### Worked problem: a target density among crystals that contain antimony

The task is to find, among 12 crystals that contain antimony, one with a density of 5.0 g/cm³ within 0.2 g/cm³. Each candidate is calculated in turn with PBEsol in VASP.

Known in advance is the mean atomic mass of every candidate:

| candidate | mean atomic mass (u) |
|---|---|
| Sc2PdPtSb2 (P-4m2) | 105.8 |
| In8SbAs6P (Pmm2) | 95.1 |
| Ga2SbAsP2 (Imm2) | 66.3 |
| In7Sb2As5 (R3m) | 101.6 |
| Na3Sb (Pmm2) | 47.7 |
| BaPd2SbP (P4mm) | 100.6 |
| Sc2Nb2AlGa3Sb4 (Cm) | 83.2 |
| Ga3In3Sb3As2P (Pm) | 91.6 |
| FePd6Sb (P4/mmm) | 102.0 |
| Ni6SbTe2 (I4mm) | 81.0 |
| Na5CuSb2 (R-3m) | 52.8 |
| Mg3BiSb (P3m1) | 80.7 |

Among crystals that contain antimony, a higher mean atomic mass has mostly gone with a higher density in earlier results, so the search uses this as a guide. First comes Ni6SbTe2. Its density is 9.1 g/cm³. Too high. Next is Na3Sb, chosen for its lower mean atomic mass of 47.7 u, and it gives 2.8 g/cm³. Next comes Na5CuSb2, whose mean atomic mass of 52.8 u is nearest to 59.3 u, where a straight line through the last two results reaches the target. It gives 3.3 g/cm³. A straight line through the last two results puts the target at a mean atomic mass of about 70.1 u. Of the crystals left, Ga2SbAsP2 comes nearest (66.3 u) and gives 4.9 g/cm³. This is the crystal that was looked for, so the search ends here.